For HfO2 (P4_2/nmc), we look for the biaxial strain in the (001) plane that brings the band gap to 4.114 eV, allowing a deviation of 0.040 eV, and we do so by running LDA calculations in Quantum ESPRESSO. The crystal structures used here had been relaxed beforehand with PBEsol. The only settings at which we can run the calculation are 0, +1, +2 and +3 %.

The first run, at +2 %, gives 4.243 eV.

Since the result is too high and one point does not reveal the direction, we try +1 % next and obtain 4.447 eV.

By a linear estimate from the last two runs, the target should lie at about +2.6 %. The run at +3 %, the nearest setting available, gives 4.030 eV.

No available setting meets the target of 4.114 eV. It lies between the results for +2 % and +3 %, which are neighbours, but both miss the tolerance. Of these, +3 % comes closest with 4.030 eV, and linear interpolation places the target at about +2.6 %.